InN (wurtzite): biaxial strain in the (10-10) plane for a specified density

Goal: a density of 7.10 g/cm³ for InN (wurtzite), within 0.02 g/cm³, set by biaxial strain in the (10-10) plane. All runs are r2SCAN calculations in GPAW. The answer must come from runs at -4.5, -3, -1.5 and 0 %, since these are the only settings that can be computed.

A first calculation at 0 % yields 6.88 g/cm³. The value is too low. Since stretching a crystal usually lowers its density, the next run uses −1.5 %, which gives 6.99 g/cm³. From a straight line through the last two points, the target lies near −3.0 %. At −3 %, the nearest setting, the result is 7.11 g/cm³. This is close enough to 7.10 g/cm³. The search is complete.